The aim was to find the biaxial strain in the (0001) plane at which the minimum direct gap of Li2ZrN2 (P-3m1) reached 2.432 eV, within 0.010 eV. This was determined by calculations with PBEsol in Quantum ESPRESSO. Only the settings -1.6, -0.8, 0, +0.8 and +1.6 % were accessible to the calculations.

The first run, at +1.6 %, gave 2.496 eV.
Because the opening run sat at an extreme of the range and its result exceeded the target, the search continued from the one side left open. Setting 0 % was tried next and yielded 2.363 eV.
A linear estimate from the last two runs placed the target near +0.83 %. The run was made at the closest available setting, +0.8 %, and gave 2.431 eV.
The value was within the tolerance, so the search concluded after three runs.

Every run mentioned above appears in the following table, arranged in the order of execution.

| strain (%) | minimum direct gap (eV) |
|---|---|
| 1.6 | 2.496 |
| 0 | 2.363 |
| 0.8 | 2.431 |